**Matching a required maximum zone-centre phonon frequency without LO shift within a set of crystals that contain gallium**

Calculations with PBEsol in the unnamed code were run on one candidate at a time to find which of 13 crystals that contain gallium had a maximum zone-centre phonon frequency without LO shift of 265.89 cm⁻¹, within 20.00 cm⁻¹. For each candidate, bulk modulus was available from earlier calculations and is shown here.

<table>
<tr><th>candidate</th><th>bulk modulus (GPa)</th></tr>
<tr><td>YGaN2 (R-3m)</td><td>186.6</td></tr>
<tr><td>LiGaSeS (I2_12_12_1)</td><td>42.4</td></tr>
<tr><td>Mg2GaCuSe4 (I-42m)</td><td>57.3</td></tr>
<tr><td>Ga4Sb3P (P-43m)</td><td>57.4</td></tr>
<tr><td>Zn2GaPN4 (I-4)</td><td>195.3</td></tr>
<tr><td>GaIn3Sb3P (Pmm2)</td><td>49.5</td></tr>
<tr><td>Ga4B2Sb3As3 (P3m1)</td><td>67.0</td></tr>
<tr><td>AlGaIn4P6 (Cm)</td><td>72.5</td></tr>
<tr><td>MnGaInTe4 (I-4)</td><td>29.5</td></tr>
<tr><td>GaBiTeO6 (P312)</td><td>143.8</td></tr>
<tr><td>CaLiGa (P-6m2)</td><td>28.2</td></tr>
<tr><td>GaCu2BS4 (I-42m)</td><td>105.9</td></tr>
<tr><td>Ga4In2Sb3As3 (P3m1)</td><td>54.6</td></tr>
</table>

Candidates were picked using a trend seen in earlier results for crystals that contain gallium, where those with a higher bulk modulus mostly showed a higher maximum zone-centre phonon frequency without LO shift. The search began with Mg2GaCuSe4, whose maximum zone-centre phonon frequency without LO shift came out as 301.67 cm⁻¹. The value was too high. The search moved to a lower bulk modulus with GaIn3Sb3P (49.5 GPa), which gave 277.67 cm⁻¹. This crystal was accepted as the one sought, which ended the search.